The question addressed was at what pressure the mean nearest-neighbour distance of HfVSi4 (Amm2) would be 2.4721 Å, with a tolerance of 0.0030 Å. It was answered by a series of SevenNet-0 calculations in SevenNet. Only the settings 0, 5, 10 and 20 GPa were accessible to the calculations.

The first run, at 0 GPa, gave 2.5432 Å. The current value was too high, and because pressure usually brings the atoms closer together, the search turned to the side this implied. At 5 GPa the result was 2.5245 Å.

The last two results, joined by a straight line, pointed to roughly 19.0 GPa. Since 20 GPa was the nearest available setting, the run was made there, giving 2.4740 Å. This met the target of 2.4721 Å within the tolerance, and no further runs were made.